Objective: find the share of P replaced by N at which the mean nearest-neighbour distance of GaP (zinc blende) reaches 2.1663 Å within 0.0200 Å. Each run is a PBEsol calculation in SIESTA 5.4.2. Runs are available only at the following settings: 0, 25, 50, 75 and 100 %.

First run: setting 100 %, result 1.9557 Å. Run 1 was made at an extreme setting, and its result was too low. The search therefore continues on one side only, with 50 %. Result: 2.1126 Å. A straight line through the last two runs reaches the target at about 33 %. The nearest available setting is 25 %, which gives 2.1689 Å. This meets the target within the tolerance, which concludes the search.